### Crystals of space group P-3m1 that contain palladium selected by their elastic constant C33

The aim is to find, among 8 crystals of space group P-3m1 that contain palladium, a crystal with an elastic constant C33 of 251.65 GPa, allowing 9.00 GPa. Calculations with PET-OMat-S in UPET are done for one candidate after another. For each candidate, the table below lists the formation energy obtained in earlier calculations.

| candidate | formation energy (eV/atom) |
|---|---|
| CuPdSn2 | −0.2706 |
| Hg2PdPt3Te6 | −0.3650 |
| PdPtTe2 | −0.3054 |
| Co3Pd2 | 0.0670 |
| Ni3Pd | 0.0972 |
| CoPd2Si6 | −0.2986 |
| HfPdTe4 | −0.5534 |
| Cd3Ag2Au3Pd4 | −0.2290 |

Earlier results for crystals of space group P-3m1 that contain palladium show that those with a higher formation energy mostly have a higher elastic constant C33. This trend guides the choice among the candidates.

We begin with HfPdTe4, for which the calculation gives 20.34 GPa.

Since the value is too low, we move to a crystal with a higher formation energy, namely Co3Pd2 at 0.0670 eV/atom. Its result is 295.67 GPa.

As the value is too high, the next candidate should have a lower formation energy. For Cd3Ag2Au3Pd4, with −0.2290 eV/atom, the calculation gives 188.88 GPa.

After three runs, the search closes without finding the crystal it was looking for. Judging from the results and the guiding rule, that crystal should have a formation energy somewhere between −0.2290 eV/atom and 0.0670 eV/atom, yet no remaining candidate lies in this interval. The nearest value obtained was 295.67 GPa, for Co3Pd2.